**Search over the strain along [010] under uniaxial stress for a target minimum direct gap in MgSiAs2O8 (Amm2)**

At which strain along [010] under uniaxial stress does MgSiAs2O8 (Amm2) attain a minimum direct gap of 4.217 eV (tolerance 0.010 eV)? This is addressed with HSE06@PBE calculations performed in GPAW 26.7.0. The calculations used structures relaxed at the r2SCAN level. Calculations are available only at the following settings: -2, -1, 0, +1 and +2 %.

Starting at 0 %, the calculation returns 4.292 eV. Since the value is too high and its dependence on the setting is unknown, a second point at +1 % is calculated: 4.216 eV. This lies within the tolerance, and the search ends. By interpolation, the setting for a value of exactly 4.217 eV is approximately +0.99 %.